## Finding the pressure at which HfTi2NbN4 (Pmm2) reaches a target lattice parameter a

To find the pressure that gives HfTi2NbN4 (Pmm2) a lattice parameter a of 3.0355 Å (within 0.0010 Å), I ran a series of PBEsol calculations in SIESTA 5.4.2. Runs can be set up at 0, 1.5, 3, 4.5 and 6 GPa, but not at any setting other than these.

The first calculation is at 1.5 GPa and yields 3.0504 Å. So far the result is too high, and because pressure usually shortens the lattice parameters, the search moves to 3 GPa. That run gives 3.0451 Å.

Fitting a straight line to the last two runs gives roughly 5.7 GPa. Taking the nearest available setting, 6 GPa, the result is 3.0355 Å. That counts as a match for the target, and the search is finished after three runs.